Matching a target band gap within a set of crystals of two elements

Target: a band gap of 1.8 eV, within 0.1 eV, among 9 crystals of two elements. Candidates are calculated one at a time with HLE17 in VASP. The calculations use structures relaxed earlier with r2SCAN+D3(BJ). The mean atomic mass of each candidate is already known:

\begin{tabular}{lr}
\hline
candidate & mean atomic mass (u) \\
\hline
ZrS2 (R-3m) & 52 \\
InSe (P-6m2) & 97 \\
GaTe (C2/m) & 99 \\
InSe (R3m) & 97 \\
ZrO2 (R-3m) & 41 \\
GaS (C2/m) & 51 \\
ZrTe2 (R-3m) & 115 \\
GaSe (C2/m) & 74 \\
PbO (P4/nmm) & 112 \\
\hline
\end{tabular}

For crystals of two elements, earlier results indicate that band gaps mostly fall as mean atomic masses rise. Candidates are chosen accordingly.

First candidate: InSe (P-6m2). Its band gap is 0.9 eV. The value is too low. GaSe, with a lower mean atomic mass of 74 u, comes next and gives 1.9 eV. This crystal satisfies the search for 1.8 eV. Total: two runs.